# Solution sheet: biaxial strain in the (0001) plane and the in-plane stress of Zr4Al3 (P6/mmm)

At which biaxial strain in the (0001) plane does the in-plane stress of Zr4Al3 (P6/mmm) reach -3.4 GPa, within 0.6 GPa? Calculations with PBEsol in SIESTA answer this. The available settings are -2.4, -1.2, +1.2 and +2.4 %, and no others.

Start at +2.4 %. The result is 5.4 GPa. The current value is too high. Physics tells us that more stretching needs more tensile stress. This points to +1.2 %, which gives 2.8 GPa. The last two runs give a straight line. It reaches the target at about -1.7 %. We run at -1.2 %, the nearest setting, and get -3.1 GPa. This is within the tolerance. The search ends.

For reference, the table below shows each run in turn.

| strain (%) | in-plane stress (GPa) |
|---|---|
| 2.4 | 5.4 |
| 1.2 | 2.8 |
| -1.2 | -3.1 |